At what strain along [001] under uniaxial stress does CdTe (zinc blende) have a Poisson's ratio of 0.3459, within 0.0005? This is determined by calculation, using PBEsol in Quantum ESPRESSO. For this study, calculations are possible at -3, -1.5, 0, +1.5 and +3 % and at no other setting.

The initial run was made at −3 % and gave 0.3535. Because the first setting was at the edge of the range and its value was too high, the remaining settings all lie in one direction. 0 % follows and returns 0.3487. A straight line through the last two runs reaches the target at about +1.8 %. The nearest available setting is +1.5 %, which gives 0.3462. That is close enough to the target, and the search stops at this point.